Target Fermi velocity among crystals of three elements

We want to find, among 10 crystals of three elements, one with a Fermi velocity of 7.3 ×10⁵ m/s, give or take 0.2 ×10⁵ m/s. Candidates are calculated one after another with AM05 in ABINIT. Before these calculations, all structures had been relaxed using PBEsol.

For every candidate, the mean atomic mass is known in advance and is listed below.

| candidate | mean atomic mass (u) |
|---|---|
| Li2AlPd (F-43m) | 37 |
| WMoN2 (P-3m1) | 77 |
| VWN2 (P-3m1) | 66 |
| AlCu2Mo (F-43m) | 63 |
| Li2GaPd (F-43m) | 48 |
| InAuO (P4/mmm) | 109 |
| AlNiCu2 (F-43m) | 53 |
| Li2InPd (F-43m) | 59 |
| InAgO (P4/mmm) | 80 |
| KTiSe2 (R3m) | 61 |

For crystals of three elements, previous results suggest that the Fermi velocity is usually lower when the mean atomic mass is higher. This steers the search. For Li2GaPd, the first candidate, the calculated Fermi velocity is 8.6 ×10⁵ m/s. Too high, then, so we look for a higher mean atomic mass and pick Li2InPd (59 u). The result is 8.9 ×10⁵ m/s. Contrary to the rule of thumb, Li2InPd takes us further from the target. The mean atomic mass evidently does not decide everything, and we carry on. Since the value is too high, a crystal with a higher mean atomic mass comes next. That is WMoN2, at 77 u, and it yields 7.4 ×10⁵ m/s. This is the crystal in question, found after three runs.